Finding the strain along [110] under uniaxial stress that gives Te (Pm-3m) a target volume per atom

The task is to find the strain along [110] under uniaxial stress that puts the volume per atom of Te (Pm-3m) at 31.94 Å³, with a tolerance of 0.01 Å³. We calculate with PBEsol, using CP2K 2026.2. The available settings are -3, -2, -1 and 0 %. There are no runs at any other setting.

At 0 %, the result is 32.05 Å³. We know that stretching a crystal usually gives it more volume. With the current value too high, that points to -1 %, and the run there gives 31.99 Å³. A straight line through the last two runs reaches the target at about -1.8 %. The nearest available setting is -2 %, which gives 31.94 Å³. At -2 % the result is 31.94 Å³, within the tolerance. Done after three runs.